From a set of 9 crystals of space group Pm, a crystal with a longitudinal speed of sound of 3.12 km/s (tolerance 0.20 km/s) is sought. The calculations are carried out with PET-OMAD-S+D3(BJ) in UPET 0.3.1, for one candidate at a time. The mean nearest-neighbour distance of each candidate is known from earlier calculations and is listed below.

```
candidate   mean nearest-neighbour distance (Å)
Cd2Hg2Te3S                                 2.64
Si7SnC8                                    1.88
Si5PbN8                                    1.76
Si7GeC8                                    1.88
Mg3ZnCd4S8                                 2.41
ZrSi7C8                                    1.88
HfSi7C8                                    1.88
Si7PbC8                                    1.89
Al3GaInAs5                                 2.44
```

For crystals of space group Pm, previous results show a tendency for the longitudinal speed of sound to be lower where the mean nearest-neighbour distance is larger. This is used to guide the search.

1. HfSi7C8 is taken as the starting candidate, and its longitudinal speed of sound is found to be 9.06 km/s.
2. Too high, so Cd2Hg2Te3S is tried next, with a larger mean nearest-neighbour distance of 2.64 Å. Its result is 3.03 km/s.

The deviation from the target is within the tolerance, which identifies this crystal as the one sought.